For MoSe2 (R3m), we look for the number of layers that brings the minimum direct gap to 1.94 eV, to within 0.01 eV, using HSE06@PBE calculations in GPAW. The structures used here had been relaxed beforehand with a different method, PBE+D3(BJ). The available settings are limited to 1, 2, 3 and 4 layers.

At 1 layer, the first result is 2.17 eV.
Run one used an extreme setting, and its value was too high. That leaves settings on one side only, and 2 layers comes next, giving 2.09 eV.
Right direction, but still short of the target. The next run is further along, at 3 layers, and gives 2.02 eV.
That moved in the right direction, though not far enough. Going on to 4 layers gives 1.94 eV.
This is close enough to 1.94 eV, and the search ends.

All of the runs above appear in the following table, in order of execution.

| layers | minimum direct gap (eV) |
|---|---|
| 1 | 2.17 |
| 2 | 2.09 |
| 3 | 2.02 |
| 4 | 1.94 |